## Adjusting strain along [0001] under uniaxial stress to reach a target band gap in Si4GeC3 (P6_3mc)

This section finds the strain along [0001] under uniaxial stress at which the band gap of Si4GeC3 (P6_3mc) comes to 0.537 eV, within 0.020 eV, using calculations with HSE06 in VASP. The geometries come from an earlier relaxation with PBEsol. Calculations are available only at -4.5, -3, -1.5 and 0 %.

A first run at 0 % yields 0.640 eV.
At the first setting, which lies at the edge of the range, the value was too high. The search continues on the only side left, with -1.5 %, and the result is 0.536 eV.
With 0.536 eV at -1.5 %, the target is met. The search needed two runs.